Calculations with PBE in CP2K determine at which biaxial strain in the (100) plane the density of ScNbH2 (Pmmm) comes to 4.870 g/cm³ within 0.010 g/cm³. The available settings are limited to 0, +1.2, +2.4 and +3.6 %.

Our starting point is 0 %, with a result of 4.955 g/cm³.

So far the result is too high. From physics, stretching a crystal usually lowers its density. This points to +2.4 %, and the run gives 4.786 g/cm³.

A linear estimate from the last two runs places the target near +1.2 %. We run the closest available setting, +1.2 %, and obtain 4.870 g/cm³.

The search therefore ends after three runs, since the result falls within the tolerance.